Using PBE in VASP, we calculate the minimum direct gap of 14 crystals that contain tellurium one at a time until one reaches 1.17 eV, within 0.07 eV. For reference, the table lists the formation energy of each candidate, taken from earlier calculations.

| candidate | structure | formation energy (eV/atom) |
|---|---|---|
| Cs2Te3 | Cmc2_1 | -0.76 |
| TlSbTe2 | R-3m | -0.23 |
| CsLiTeO4 | I-4 | -1.48 |
| Zn3GeTeSe2S | Pm | -0.46 |
| Mg4CdTe4S | Imm2 | -0.85 |
| ZnCd3HgTe5 | R3m | -0.39 |
| Ga2Te3 | Cc | -0.32 |
| ZnHgPb6Te8 | P2/m | -0.32 |
| Pb8Te3Se3S2 | Pm | -0.40 |
| Ba2MgTeO6 | Fm-3m | -2.30 |
| CdPb6Te5Se2 | R3m | -0.32 |
| PtTeS | F-43m | -0.36 |
| Zn2Cd2TeSe3 | Pmm2 | -0.59 |
| Zn3CdTe3S | Pmm2 | -0.49 |

To decide which candidate to try, we rely on earlier results for crystals that contain tellurium, in which those with a higher formation energy mostly have a smaller minimum direct gap.

We start with Zn2Cd2TeSe3 and obtain a minimum direct gap of 0.38 eV. As this falls short, the next choice is CsLiTeO4, whose formation energy of -1.48 eV/atom is lower, and its result is 2.85 eV. A straight line through the last two results puts the target at a formation energy of about -0.87 eV/atom. Of the candidates left, Mg4CdTe4S comes nearest with -0.85 eV/atom, and it gives 1.62 eV. Since the result is above the target, we turn to a crystal with a higher formation energy, namely Cs2Te3 (-0.76 eV/atom). It gives 0.67 eV. After four runs, the search stops without finding the crystal it was meant to find. The rule behind the search and the values obtained so far place the wanted formation energy between -0.85 eV/atom and -0.76 eV/atom, but no remaining candidate has a formation energy in that range. Of the crystals computed, Mg4CdTe4S came closest, with 1.62 eV.